Selecting among films with (11-20) faces by ionisation energy

Among 11 films with (11-20) faces, one is sought whose ionisation energy is 5.4 eV, within 0.1 eV. Each candidate is calculated in turn, using r2SCAN in the unnamed plane-wave code. These calculations start from structures relaxed with PBEsol. The table below lists the band gap of each candidate. These values come from earlier calculations.

```
candidate	crystal structure	film	band gap (eV)
Hf2CoCuGe2(11-20)	R3m	4.1 Å	0.2
AlB2AsP2(11-20)	P3m1	6.7 Å	0.5
AlGa2BAs4(11-20)	P3m1	9.6 Å	1.1
Si3GeSnC3(11-20)	R3m	6.7 Å	0.4
SiGe2Sn(11-20)	P3m1	6.2 Å, H-capped	2.1
ZnGeO3(11-20)	R-3	5.0 Å	2.6
GaAlAs2(11-20)	R3m	14.0 Å	1.1
MgCdSeS(11-20)	P3m1	8.3 Å	2.9
MgZn2CdS4(11-20)	P3m1	7.8 Å	3.0
SiGe2C(11-20)	P3m1	8.8 Å	0.1
AlGa4P2N3(11-20)	R3m	5.1 Å	1.2
```

For films with (11-20) faces, a larger band gap mostly goes with a higher ionisation energy. The search uses this as a guide.

The search starts with ZnGeO3(11-20). It gives 7.4 eV.

The result is too high. The next candidate is Si3GeSnC3(11-20), with a smaller band gap of 0.4 eV. It gives 4.7 eV.

This is too low. So the next candidate should have a larger band gap. It is AlGa4P2N3(11-20), with a band gap of 1.2 eV. It gives 5.4 eV.

This crystal fits. Three runs were made in all.